# The mean nearest-neighbour distance of CuSiSb2 (P4/mmm) as a function of pressure

For CuSiSb2 (P4/mmm), we search for the pressure that gives a mean nearest-neighbour distance of 2.874 Å within 0.003 Å. The runs use PBEsol in Quantum ESPRESSO 7.5. Calculations are available only at 0, 2, 4 and 6 GPa.

At 6 GPa, the result is 2.856 Å. The value so far is too low. Since pressure usually brings the atoms closer together, the next run uses 2 GPa. It gives 2.894 Å. Drawing a straight line through the last two results points to about 4.1 GPa. At the nearest setting, 4 GPa, the result is 2.874 Å. This meets the target of 2.874 Å: at 4 GPa, the value is 2.874 Å. The search took three runs.

Below, the runs appear in the order in which they were carried out.

```
pressure (GPa)  mean nearest-neighbour distance (Å)
6                                             2.856
2                                             2.894
4                                             2.874
```